At which biaxial strain in the (0001) plane does the mean nearest-neighbour distance of Ti3GeC2 (P6_3/mmc) reach 2.2103 Å, within 0.0020 Å? Calculations with PET-OMAD-S in UPET 0.3.1 answer this. Only the settings -2.4, -1.2, 0, +1.2 and +2.4 % are available for runs.

The search starts at -1.2 %, with a result of 2.1885 Å. Here the value is too low, and stretching a crystal usually moves its atoms apart. This points to +1.2 % as the next setting, which yields 2.2097 Å. The result lies within the tolerance, and the search stops here.